To find the biaxial strain in the (10-10) plane that gives CdZnS2 (P3m1) an in-plane stress of 2.2 GPa within 0.2 GPa, I ran PET-OMat-S calculations in UPET. The available settings for runs are -2.4, -1.2, +1.2 and +2.4 %, and no others.

I started at -2.4 %, which gives -2.4 GPa. The value so far is too low. Since more stretching needs more tensile stress, the next run was -1.2 %, which gave -1.2 GPa.

The linear estimate from the last two runs is about +2.2 %. The closest setting available is +2.4 %, giving 2.3 GPa. That is within the tolerance of the target, so the search ends here.